The question is at what share of Ca replaced by Sr the density of Ca (fcc) equals 1.6 g/cm³, give or take 0.1 g/cm³. Each run is a PBEsol calculation in VASP. The choice is limited to 0, 25, 50, 75 and 100 %. Settings in between can't be run.

The search begins at 25 %, with a result of 2.0 g/cm³.

That is too high. One run alone does not tell which way to go, so the next is at 50 %. It gives 2.3 g/cm³.

That step went the wrong way, so the next run is on the other side, at 0 %. It gives 1.6 g/cm³.

Good enough. The search is finished.